### Finding a target mean nearest-neighbour distance among crystals that contain germanium

We search among 12 crystals that contain germanium for one with a mean nearest-neighbour distance of 2.441 Å. A difference of 0.040 Å is allowed. Each candidate is calculated in turn with PET-MAD-S 1.6+D3(BJ) in UPET 0.3.1.

The table gives the known mean atomic mass of each candidate.

```
candidate           mean atomic mass (u)
GeSn3O8 (C2/m)                        46
Si2GeSnO8 (Cmmm)                      31
GeSn3Se8 (P2/m)                       88
Zn2GeSe2S2 (P-42m)                    61
HfSi4GeN8 (Pm)                        34
GeC (wurtzite)                        42
HfSi3Ge2N8 (Pm)                       37
KGe3P3 (Pmc2_1)                       50
Cd2SiGeAs4 (I-4)                      78
CdGeI4 (Pm)                          115
ZrHfGe2O8 (Pmm2)                      45
ZrZn4SiGeSnN8 (P1)                    43
```

Earlier results for crystals that contain germanium show a pattern. Those with a higher mean atomic mass mostly have a larger mean nearest-neighbour distance. We use this to choose the next candidate.

We start with HfSi4GeN8. The result is 1.752 Å. This is too low. So we pick a crystal with a higher mean atomic mass: Cd2SiGeAs4, with 78 u. It gives 2.436 Å. So this is the crystal we were looking for.